**Setting the minimum direct gap of MgSiO3 (Cmcm) by strain along [100] under uniaxial stress**

For MgSiO3 (Cmcm), the strain along [100] under uniaxial stress is sought that brings the minimum direct gap to 6.12 eV, within 0.02 eV, using r2SCAN calculations in VASP 6.6.1. No setting other than -1.2, 0, +1.2 and +2.4 % can be run.

Run one, at 0 %: 6.02 eV. This is too low, and a single run does not show which way to go. A second run at +1.2 % gives 5.84 eV. The linear estimate from the last two runs is about -0.7 %. The closest setting available is -1.2 %, which gives 6.12 eV. This matches the target within the tolerance. The search ends here, after three runs.